Which pressure gives BiSbO4 (Cmmm) the minimum direct gap I wanted

I searched for the pressure at which the minimum direct gap of BiSbO4 (Cmmm) comes to 1.77 eV, with a tolerance of 0.01 eV, running PBEsol in SIESTA. The only settings I can do runs at are 0, 4, 8 and 12 GPa.

First I tried 0 GPa. That gives 1.61 eV. A run at one limit of the range gave a value that is too low. The search can only move inward from there. Next comes 4 GPa, with a result of 1.67 eV. Fitting a straight line to the last two points puts the target near 10.7 GPa, so I ran the closest available setting, 12 GPa, and got 1.76 eV. This is close enough to 1.77 eV, so no further runs were needed.